## Lattice parameter c of ZrHf4O10 (C2/m) as a function of pressure

The aim of this series of runs is to find the pressure at which the lattice parameter c of ZrHf4O10 (C2/m) reaches 8.65 Å, within 0.01 Å. Each run is a PBEsol calculation in VASP. Runs can be carried out at 0, 2.5, 5 and 10 GPa and at no other settings.

The initial run is made at 0 GPa and gives 8.71 Å.

The value so far was too high, and since pressure usually shortens the lattice parameters, the search moved to 5 GPa, which gave 8.66 Å.

This meets the target of 8.65 Å within the tolerance, and the search stopped after two runs in total.